### Density of Na5LiSe6 (P-62m) as a function of pressure

At which pressure does the density of Na5LiSe6 (P-62m) come to 3.75 g/cm³, within 0.03 g/cm³? The question is addressed by calculations with PET-MAD-S 1.6, carried out in UPET. Because the runs were restricted to 0, 1.5, 3, 4.5 and 6 GPa, intermediate settings are not considered here.

Starting at 0 GPa, the calculation returns 3.29 g/cm³. It is known that pressure raises the density. With the current value too low, the search therefore continues at 3 GPa, where the result is 3.63 g/cm³.

A linear estimate based on the last two results gives about 4.1 GPa. At 4.5 GPa, the nearest available setting, the value is 3.77 g/cm³. That value is acceptable, and the search is complete.